Search for a target band gap among crystals that contain sulfur

Among 10 crystals that contain sulfur, we seek one with a band gap of 3.20 eV within 0.10 eV. The band gap is calculated for one candidate at a time with HSE06+D3(BJ) in VASP. The crystal structures were relaxed beforehand with PBEsol.

The mean atomic mass of each candidate, already known, is listed below.

| candidate | structure | mean atomic mass (u) |
|---|---|---|
| Cd3SeS2 | I-4m2 | 80.05 |
| SrS | rock salt | 59.84 |
| Zn5HgS6 | P3m1 | 59.99 |
| Mg2TeS | P3m1 | 52.07 |
| In2CS | R3m | 68.43 |
| Sr4TeS3 | Pm-3m | 71.78 |
| ZnHgSeS | P3m1 | 94.25 |
| Zn2Be2SeS3 | P3m1 | 40.49 |
| CdS | zinc blende | 72.23 |
| GaInSeS | Pmn2_1 | 73.89 |

Within crystals that contain sulfur, a higher mean atomic mass has mostly been found together with a smaller band gap in previous results, and this observation informs which candidate is examined next. We begin with Cd3SeS2, for which the band gap comes out as 1.92 eV. With the result too low, Zn5HgS6 is selected for its lower mean atomic mass (59.99 u). Its calculated value is 2.08 eV. The result being too low, the search proceeds to Zn2Be2SeS3, whose mean atomic mass of 40.49 u is lower. It returns 4.05 eV. A straight line through the last two results places the target at a mean atomic mass of about 48.90 u. Among the remaining candidates, Mg2TeS (52.07 u) comes closest and gives 2.38 eV. The search thus closes without a result. Within the framework of the guiding rule, the results indicate that the wanted crystal should have a mean atomic mass from 40.49 u to 52.07 u, a range that contains none of the untried candidates. The closest result, obtained for Mg2TeS, was 2.38 eV.